**Screening crystals of space group Pmm2 by density**

Among 10 crystals of space group Pmm2, we look for a density of 5.684 g/cm³, within 0.100 g/cm³. Calculations with rev-vdW-DF2 in VASP test the candidates one after another. The table lists the known mean atomic mass of each candidate:

```json
[
  {"candidate": "Re3WO12", "mean atomic mass (u)": 58.40},
  {"candidate": "AlB7As8", "mean atomic mass (u)": 43.88},
  {"candidate": "In3B5N8", "mean atomic mass (u)": 31.91},
  {"candidate": "Ba2TaBiO6", "mean atomic mass (u)": 76.06},
  {"candidate": "ZrMnBr2O2", "mean atomic mass (u)": 56.33},
  {"candidate": "SnPbNF", "mean atomic mass (u)": 89.73},
  {"candidate": "TaW2MoS8", "mean atomic mass (u)": 75.09},
  {"candidate": "V2WMoTe8", "mean atomic mass (u)": 116.87},
  {"candidate": "GeSnO2", "mean atomic mass (u)": 55.83},
  {"candidate": "Nb2WMoSe8", "mean atomic mass (u)": 91.45}
]
```

We can use a trend here. Earlier results for crystals of space group Pmm2 show that the density is mostly higher where the mean atomic mass is higher. This points to the next candidate.

The first candidate is V2WMoTe8. Its density comes out at 7.798 g/cm³.

Above target, so the search turns to a lower mean atomic mass. Ba2TaBiO6 has 76.06 u and gives 7.154 g/cm³.

That is too high. So a crystal with a lower mean atomic mass comes next: GeSnO2, whose mean atomic mass is 55.83 u. It gives 5.745 g/cm³.

That is close enough to 5.684 g/cm³. The search ends after three runs.